The aim is to find the pressure at which TiRuS4 (Cmmm) has a density of 4.29 g/cm³, to within 0.02 g/cm³. Each trial setting is calculated with PBEsol using Quantum ESPRESSO 7.5. Runs are available at 0, 2.5, 5, 7.5 and 10 GPa and at no other settings.

We begin at 5 GPa and obtain 4.45 g/cm³. The value obtained so far is too high. Since pressure raises the density, the next run uses 0 GPa, which gives 4.28 g/cm³. This is within the tolerance, so the search is complete.